The goal is to find which of 10 crystals of space group Pnma that contain phosphorus has a lattice parameter b of 3.349 Å, within 0.030 Å. The lattice parameter b is calculated with PBE in GPAW 26.7.0, one candidate at a time.

The following table gives the mean atomic mass of each candidate, which is already known.

```
candidate  mean atomic mass (u)
FeP                        43.4
CoWP                       91.2
CrP                        41.5
MnCoP                      48.3
MnP                        43.0
MgAgP                      54.4
CoReP                      92.0
P2Te3                      88.9
WP                        107.4
Nb2P5                      48.7
```

We use a trend to guide the search. For crystals of space group Pnma that contain phosphorus, earlier results link a higher mean atomic mass to a larger lattice parameter b in most cases. I started with P2Te3. The calculation gives 3.893 Å. This result is too high. So the next candidate should have a lower mean atomic mass. I chose Nb2P5, with a mean atomic mass of 48.7 u. It gives 3.357 Å. The result lies within the tolerance. This crystal is the answer, found after two runs.